## A target surface energy among films that contain tungsten

The goal is to find, among 10 films that contain tungsten, one with a surface energy of 3.486 J/m² to within 0.060 J/m². We compute the surface energy candidate by candidate, using PET-OMat-S in UPET.

We can write down the mean nearest-neighbour distance for each candidate, since earlier calculations already give it:

| candidate | crystal structure | film | mean nearest-neighbour distance (Å) |
|---|---|---|---|
| TaW5(100) | P2/m | 8.2 Å | 2.6277 |
| WMo2C3(010) | Cm | 5.8 Å | 2.0846 |
| TaWSi4(100) | Cmmm | 9.2 Å | 2.5951 |
| VW2Si6(001) | Immm | 9.5 Å | 2.5412 |
| WMo2(001) | Fmmm | 13.3 Å | 2.6917 |
| Ta4W(100) | I4/m | 3.6 Å | 2.6629 |
| W2Mo(100) | C2/m | 14.3 Å | 2.6946 |
| TaWN2(11-20) | P3m1 | 4.5 Å | 2.0104 |
| WMoN(110) | P2/m | 9.9 Å | 2.0938 |
| TiWGe(10-10) | P-62m | 6.1 Å | 2.5483 |

Going by earlier results for films that contain tungsten, those whose mean nearest-neighbour distance is larger mostly have a surface energy that is higher. That steers the next pick.

The first candidate is Ta4W(100), and it gives 2.834 J/m². Below the target. Next is W2Mo(100), whose mean nearest-neighbour distance is larger at 2.6946 Å, giving 3.533 J/m². So the search is over, since this crystal is the one being looked for.